## Adjusting the biaxial strain in the (001) plane to set the band gap of SiGeSnN4 (Cm)

In this section, the biaxial strain in the (001) plane was sought at which the band gap of SiGeSnN4 (Cm) reached 1.109 eV to within 0.001 eV. The runs were made with PBEsol in GPAW. No settings other than -1, -0.5, 0, +0.5 and +1 % could be used for the runs.

Starting at 0 %, the calculation gave 1.098 eV.

The value was too low. Since one run alone did not indicate the direction, a second one followed at −0.5 %, giving 1.109 eV. This result met the target of 1.109 eV within the tolerance, which ended the search after two runs.